Determination of the biaxial strain in the (0001) plane at which GeSeS (P3m1) attains a target volume per atom

The aim was to find the biaxial strain in the (0001) plane for which the volume per atom of GeSeS (P3m1) equals 20.090 Å³ to within 0.030 Å³. To this end, SevenNet-l3i5+D3(BJ) calculations were run with SevenNet. Runs are available at -2.4, -1.6, -0.8 and 0 % only.

The first run, at 0 %, gave 20.253 Å³. A value that is too high has been obtained up to this point. Since stretching a crystal usually gives it more volume, the setting −1.6 % is selected next, and the result is 19.883 Å³. Drawing a straight line through the last two points yields about −0.70 % for the target. The next run was therefore performed at −0.8 %, giving 20.076 Å³. The tolerance is met, and the search is concluded with three runs in total.